# In2FeS4 (spinel): finding the right share of In replaced by Sc for a target density

Goal for In2FeS4 (spinel): find the share of In replaced by Sc at which its density reaches 3.12 g/cm³, within 0.07 g/cm³. We calculate this with MACE-MPA-0 in MACE. The available settings are limited to 0, 25, 50, 75 and 100 %, and the answer must be sought among these.

Starting point 75 %, result 3.48 g/cm³. That is too high, and one run doesn't show which way to go, so we tried 50 % next. It gives 3.83 g/cm³. Wrong direction. We switched to 100 % on the other side and got 3.13 g/cm³. Close enough to 3.12 g/cm³, so we're done.